For TaVN2 (P-6m2), we need the pressure at which its mean nearest-neighbour distance comes to 2.115 Å within 0.001 Å. We find it with SCAN runs in VASP. Any run has to use one of 0, 3, 6 and 12 GPa.

First, at 0 GPa: 2.121 Å.
So far the result is too high. Given that pressure usually brings the atoms closer together, 3 GPa is the natural next step, and it gives 2.114 Å.
The target of 2.115 Å is thus met within the tolerance after two runs.
Between the runs, an interpolation puts exactly 2.115 Å at about 2.57 GPa.